## Which strain along [1-100] under uniaxial stress gives GaAlP2 (R3m) the volume per atom we want?

The task is to find the strain along [1-100] under uniaxial stress at which GaAlP2 (R3m) has a volume per atom of 20.6 Å³, within 0.1 Å³. I use PET-OMAD-S in UPET for the calculations. Keep in mind that the calculations cover just -3, -1.5, 0, +1.5 and +3 %. Values in between were not computed.

I start at −3 % and get 20.0 Å³. The current result is too low. I use the fact that stretching a crystal usually gives it more volume to choose the side, and run −1.5 %. The result is 20.1 Å³. The direction is right but the step was not large enough. I continue to 0 % and obtain 20.3 Å³. I keep going the same way, to +3 %, since the last step was right but too short. It yields 20.6 Å³. This is within the tolerance of the target, so I stop here after four runs.